The aim is to find which of 11 single layers has an in-plane Young's modulus of 354.6 N/m, within 3.0 N/m, calculating one candidate at a time with LDA in CP2K. Listed here is mean nearest-neighbour distance for the candidates, as found in earlier calculations.

```
candidate  mean nearest-neighbour distance (Å)
GeSb2Se4                                  2.75
GaS                                       2.32
GaGeTe                                    2.48
CdBr2                                     2.76
C                                         1.41
Si                                        2.22
Sb                                        2.83
ScSnSbSe4                                 2.75
ZnHgI4                                    2.84
ScSnSbS4                                  2.64
TiTeSe                                    2.58
```

For single layers, earlier results indicate that in-plane Young's modulus mostly falls where mean nearest-neighbour distance is larger. The search uses this to pick candidates.

A first calculation on CdBr2 yields 28.4 N/m. Too low. Next is C, whose mean nearest-neighbour distance of 1.41 Å is smaller, with a result of 354.8 N/m. This crystal is the one that was looked for, and the search ends here.